**ScBO3 (R-3c): lattice parameter a against pressure**

Runs with r2SCAN in VASP are used to find the pressure at which ScBO3 (R-3c) reaches a lattice parameter a of 4.765 Å. A deviation of up to 0.001 Å is accepted. We can run at 0, 1.5, 3 and 4.5 GPa. No other settings are possible.

The search begins with a run at 4.5 GPa, which gives 4.748 Å. The value so far is too low. We know that pressure usually shortens the lattice parameters. This points to 3 GPa as the next setting. It gives 4.757 Å.

A straight line through the last two runs reaches the target at about 1.7 GPa. The nearest available setting is 1.5 GPa. It gives 4.765 Å. The tolerance is met, so the search ends. It took three runs in total.